## Identification of a crystal of prescribed effective hole mass among crystals of three elements

The question is which of 12 crystals of three elements has an effective hole mass of 1.80 mₑ, within 0.07 mₑ. Candidates were calculated one after another with LDA using SIESTA. The geometries were taken from an earlier relaxation with PBEsol. For each candidate, the minimum direct gap is known from previous calculations and is shown in the table below.

\begin{tabular}{lr}
\hline
candidate & minimum direct gap (eV) \\
\hline
HfTiO4 (P-42\_1m) & 2.378 \\
ScInO3 (R-3) & 3.428 \\
HfSnO3 (P4mm) & 2.018 \\
ScGa5N6 (R3) & 2.332 \\
HfGeO3 (P4mm) & 2.375 \\
Li2CrO4 (Cmcm) & 2.469 \\
SnSiO4 (I-4m2) & 2.529 \\
Mg2SnO3 (P-3m1) & 1.006 \\
HfSi2C3 (P3m1) & 0.965 \\
ZnAl2S4 (spinel) & 2.330 \\
SiP2O7 (P6\_3/m) & 6.045 \\
MgZnSe2 (P3m1) & 1.667 \\
\hline
\end{tabular}

For crystals of three elements, earlier results indicate that the effective hole mass is mostly larger where the minimum direct gap is larger. This was taken into account when the candidates were chosen.

First, HfGeO3 was calculated, yielding an effective hole mass of 0.74 mₑ.

As the value fell short of the target, ScInO3, whose minimum direct gap is larger at 3.428 eV, was calculated next and gave 1.76 mₑ.

With this, the sought crystal was found after two runs in total.